Using SevenNet-l3i5 in SevenNet 0.13.0, we calculate the longitudinal speed of sound of 11 crystals that contain germanium one by one until one reaches 9.730 km/s within 0.200 km/s.

Each candidate's mean atomic mass is known beforehand:

| candidate | structure | mean atomic mass (u) |
|---|---|---|
| Si3Ge2SnN8 | C2 | 32.9 |
| Ge2OF5 | C2/m | 32.0 |
| Rh3Ge2Se2 | R-3m | 87.4 |
| MoSiGe | F222 | 65.6 |
| VNi2Pd3Si2Ge | Pm | 68.5 |
| HgGeSnO | R3m | 102.0 |
| SiGe2Sn3N8 | C2 | 45.8 |
| Si4GeC5 | I-4 | 24.5 |
| Mg4ZrGeO8 | C2/m | 27.8 |
| NbGeC2 | P3m1 | 47.4 |
| TiGe2S2O4 | P1 | 35.7 |

Earlier results show that for crystals that contain germanium the mean atomic mass and the longitudinal speed of sound mostly move in opposite directions: a higher mean atomic mass, a lower longitudinal speed of sound. The choice follows this rule.

The first calculation, for Mg4ZrGeO8, gives 7.385 km/s. Since the value is too low, we pick Si4GeC5, whose mean atomic mass is lower at 24.5 u. The result is 9.857 km/s. This is the crystal that was looked for, and the search ends.